For Sc2GaInO6 (P-3m1), the biaxial strain in the (0001) plane is sought that gives a band gap of 2.25 eV to within 0.02 eV. Each setting is evaluated with PBEsol in VASP. Because the runs were restricted to -1.6, -0.8, 0, +0.8 and +1.6 %, intermediate settings are not considered here.

A first calculation is made at -1.6 % and gives 2.37 eV. Because the opening run at the extreme end of the range already produced a value above the target, the search could move in one direction only. At -0.8 % the result was 2.24 eV. The result is close enough to the target value of 2.25 eV, so the search ends after two runs. An interpolation between the calculated points places exactly 2.25 eV at about -0.862 %.